# Searching point defects in crystals that contain nitrogen for a chosen defect formation energy

We look for a defect formation energy of 2.68 eV, within 0.20 eV, among 12 point defects in crystals that contain nitrogen. Each candidate is calculated separately. The method is PBEsol, the program VASP 6.6.1.

The outward shift of the neighbours of every candidate is known from earlier calculations. Here they are.

| candidate | crystal structure | defect | mean outward shift of neighbours (Å) |
|---|---|---|---|
| W2Mo3N5 | P-6m2 | W-on-Mo antisite (site 1 of 2), cell of 40 atoms | -0.02 |
| Ta6CN2 | P312 | N vacancy (site 2 of 2), cell of 26 atoms | 0.01 |
| ScInN2 | P-6m2 | In-on-Sc antisite, cell of 32 atoms | 0.04 |
| Mo2AlN | P6_3/mmc | N vacancy, cell of 31 atoms | -0.11 |
| ZrHfTiN3 | P3m1 | Ti-on-Zr antisite, cell of 24 atoms | -0.05 |
| Sc2InN3 | Immm | Sc-on-In antisite, +2.4% biaxial strain in the (001) plane, cell of 30 atoms | -0.06 |
| AlN | zinc blende | Al vacancy, cell of 31 atoms | 0.21 |
| ZrHfTi2N4 | Pmm2 | Zr vacancy, cell of 31 atoms | 0.06 |
| TaW2N3 | R32 | Ta vacancy, cell of 23 atoms | 0.04 |
| Ga2CdGeN4 | I-4 | Ga-on-Ge antisite, cell of 32 atoms | 0.06 |
| ZnCdC4S4N4 | I-4 | N-on-S antisite, cell of 28 atoms | -0.03 |
| YSc5N6 | P2/m | N vacancy (site 3 of 4), cell of 23 atoms | 0.06 |

The outward shift of the neighbours helps us here. In earlier results for point defects in crystals that contain nitrogen, crystals with a larger outward shift of the neighbours mostly also had a higher defect formation energy. We begin with the Ti-on-Zr antisite in ZrHfTiN3 and obtain 0.23 eV. Too low. We need a larger outward shift of the neighbours, so we take the N vacancy in Ta6CN2 (0.01 Å). It gives 3.92 eV. A linear estimate through the two most recent results gives an outward shift of the neighbours of about -0.01 Å. Of the candidates still available, the W-on-Mo antisite in W2Mo3N5 lies nearest at -0.02 Å, and its result is 0.39 eV. This search finds no crystal. The results so far suggest an outward shift of the neighbours between -0.02 Å and 0.01 Å. The rule of the search suggests the same. But no candidate left to try lies in that range. Of all results, the N vacancy in Ta6CN2 came closest, at 3.92 eV.